The aim of this series of runs is to find the pressure at which the volume per atom of GaAlN2 (P4/mmm) reaches 8.537 Å³, within 0.030 Å³. Each run is a PBEsol calculation in VASP. The settings available for runs are 0, 5, 10 and 20 GPa, and each run uses exactly one of them.

Starting at 20 GPa, the value obtained is 8.279 Å³.

The value so far was too low, and since pressure lowers the volume per atom, the search moved to 5 GPa, which gave 8.704 Å³.

From a straight line through the previous two points, the target should lie at about 10.9 GPa. The run at 10 GPa, the closest setting available, returns 8.550 Å³.

With this the search was complete, since the result is within the tolerance.